Target: an effective hole mass of 0.557 mₑ for Y2Sc3Al3N8 (Cm), tolerance 0.020 mₑ. Variable: biaxial strain in the (010) plane. Calculations: r2SCAN in VASP. The accessible settings are limited to -2.4, -1.6, -0.8 and 0 %.

A first calculation at -0.8 % returns 0.790 mₑ. The value is too high, and the direction of change is not yet known. A second run at 0 % gives 1.025 mₑ. Drawing a straight line through the last two points puts the target near -1.59 %. The run at -1.6 %, the closest available setting, gives 0.658 mₑ. The last two runs, joined by a straight line, give an estimate of about -2.04 %. The next run is at -2.4 %, the nearest setting available, and gives 0.567 mₑ. This satisfies the tolerance, so no further runs are needed. Total: four runs.